Problem: determine the strain along [0001] under uniaxial stress that gives MgZnO2 (P-6m2) a mean nearest-neighbour distance of 2.0137 Å ± 0.0006 Å. Method: rigid-ion Morse, as run in LAMMPS. Runs can be carried out at -0.8, 0, +0.8 and +1.6 %, and at no other setting.

At 0 %, the starting point, the result is 2.0092 Å. The value is below the target. Since a single point gives no direction, a second run follows at +1.6 %. It gives 2.0012 Å. A linear estimate gives about −0.90 %. The next run uses the nearest available setting, −0.8 %, and yields 2.0135 Å. This meets the target: at −0.8 %, the value is 2.0135 Å. The search took three runs.